# Finding the biaxial strain in the (001) plane at which MnS (I-4m2) reaches a set band gap

I want the biaxial strain in the (001) plane that brings the band gap of MnS (I-4m2) to 1.088 eV, within 0.008 eV, and I find it through PBE calculations in Quantum ESPRESSO 7.5. Only the following settings can be used for a run: -2, -1, 0, +1 and +2 %.

The run at 0 % comes first and gives 1.166 eV. That is too high, and one run does not tell me which way to go, so I make a second run at -2 %. It gives 1.085 eV. That is within the tolerance, so the search stops here.